# Matching a target minimum direct gap among crystals of three elements

Using rSCAN in GPAW, we calculate the minimum direct gap of 10 crystals of three elements one after another until one reaches 4.6 eV within 0.1 eV. We use crystal structures that were previously relaxed with PBEsol.

We list the known mean atomic mass of all candidates below.

| candidate | structure | mean atomic mass (u) |
|---|---|---|
| NaBiSe2 | R-3m | 97.5 |
| K2PtI6 | P4/mnc | 115.0 |
| CsGeI3 | R3m | 117.2 |
| SrTiO3 | cubic perovskite | 36.7 |
| TiCoBi | half-Heusler | 105.3 |
| ZrTiO4 | P-4m2 | 33.8 |
| ScGaO3 | R3c | 32.5 |
| Si3GeO8 | Pmmm | 23.7 |
| TaGaC2 | P6_3mc | 68.7 |
| InAlN2 | R3m | 42.5 |

The choice follows a trend from earlier results for crystals of three elements: those with a higher mean atomic mass mostly show a smaller minimum direct gap. The first candidate, CsGeI3, gives 0.5 eV. The value falls short of the target, and we choose Si3GeO8, whose mean atomic mass is lower at 23.7 u. It gives 4.7 eV. With this result, the search finds the crystal that matches the target of 4.6 eV.